### Search for a target formation energy among crystals that contain ruthenium

Among 14 crystals that contain ruthenium, a crystal with a formation energy of -0.65 eV/atom, within 0.08 eV/atom, was sought by calculating the formation energy of one candidate after another with PBE in CP2K. Values of the mean nearest-neighbour distance from earlier calculations are available for all candidates and are given in the table.

\begin{tabular}{lrr}
\hline
candidate & structure & mean nearest-neighbour distance (Å) \\
\hline
Ru2W3Si10 & C2/m & 2.5261 \\
AuRuGe2 & Pmn2\_1 & 2.5149 \\
Ni2PtRu3Si3 & Amm2 & 2.3405 \\
ZrRu & CsCl type & 2.8407 \\
IrRu5 & R32 & 2.6664 \\
IrRuSi2 & Pmn2\_1 & 2.4438 \\
Ca2TiRuO6 & I4/m & 2.0624 \\
Ru2W & I4/mmm & 2.6145 \\
CuAg3Ru4 & R-3m & 2.7226 \\
CoPtRuSi6 & Cmmm & 2.3959 \\
Ru2W & cubic Laves & 2.6644 \\
BaRuSnPbO6 & I-4 & 2.1755 \\
AgRu3 & I4/mmm & 2.7122 \\
LuRu2Si2 & I4/mmm & 2.5293 \\
\hline
\end{tabular}

Among crystals that contain ruthenium, a larger mean nearest-neighbour distance has in earlier results mostly gone with a higher formation energy, which served as a guide in choosing the next candidate.

The search begins with Ca2TiRuO6, which gives -2.47 eV/atom.

This is too low, so a crystal with a larger mean nearest-neighbour distance is taken next: Ru2W3Si10, with a mean nearest-neighbour distance of 2.5261 Å. It gives -0.30 eV/atom.

Drawing a straight line through the last two points suggests a mean nearest-neighbour distance of roughly 2.4513 Å, and IrRuSi2, at 2.4438 Å, is the closest candidate left. Its value is -0.62 eV/atom.

This crystal is therefore the one that was sought, and the search ended there.